Control of the density of MgCu2 (cubic Laves) through the biaxial strain in the (001) plane

Calculations with VASP 6.6.1 at the PBEsol level were used to find the biaxial strain in the (001) plane for which the density of MgCu2 (cubic Laves) lies within 0.010 g/cm³ of 6.130 g/cm³. I could run the calculations only at the following settings: -2, -1, 0, +1 and +2 %.

The first run, at 0 %, gave 6.013 g/cm³. The last result was too low, and because stretching a crystal usually lowers its density, the following run used −1 %. It returned 6.069 g/cm³.

From a straight line through the previous two runs, I estimated about −2.1 %. The nearest setting available was −2 %, where the value came out as 6.123 g/cm³. With this value inside the tolerance, I ended the search, having made three runs.

I list the runs here in the order in which they were performed.

| strain (%) | density (g/cm³) |
|---|---|
| 0 | 6.013 |
| −1 | 6.069 |
| −2 | 6.123 |